## Searching films with (11-20) faces for a desired surface energy

Using PET-OMAD-S in UPET, we went through 14 films with (11-20) faces one candidate at a time, looking for one with a surface energy of 3.51 J/m², within 0.10 J/m².

The following table collects the mean nearest-neighbour distance for each candidate, as obtained in earlier calculations.

| candidate | crystal structure | film | mean nearest-neighbour distance (Å) |
|---|---|---|---|
| Cd5SeS4(11-20) | R3m | 6.2 Å | 2.48 |
| Ti2CN(11-20) | R-3m | 4.5 Å | 2.06 |
| SrMgCuSb2(11-20) | P3m1 | 6.7 Å | 2.73 |
| LiCuPb(11-20) | P6_3/mmc | 7.0 Å | 2.71 |
| Ga2CS(11-20) | R3m | 5.3 Å | 2.02 |
| HfB2(11-20) | P6/mmm | 4.7 Å | 1.98 |
| Si4GeC(11-20) | P3m1 | 3.6 Å | 2.07 |
| TiNbC2(11-20) | R-3m | 6.2 Å | 2.05 |
| In2SbP(11-20) | R3m | 8.8 Å | 2.61 |
| Zn4CdSe5(11-20) | R3m | 4.0 Å | 2.39 |
| GeSnTeSe(11-20) | R3m | 8.4 Å | 2.68 |
| TaNbC(11-20) | P3m1 | 6.2 Å | 2.10 |
| Al7Cu(11-20) | R-3m | 7.1 Å | 2.66 |
| MgZnS2(11-20) | R3m | 7.8 Å | 2.30 |

In earlier results for films with (11-20) faces, candidates with a larger mean nearest-neighbour distance mostly had a lower surface energy, so we let the mean nearest-neighbour distance steer the search.

We begin with In2SbP(11-20), whose surface energy comes out at 0.44 J/m². To bring the result up, we pick a crystal with a smaller mean nearest-neighbour distance, namely HfB2(11-20) (1.98 Å), and obtain 3.47 J/m². That result lies within the tolerance, which makes this crystal the one sought. The search took two runs in total.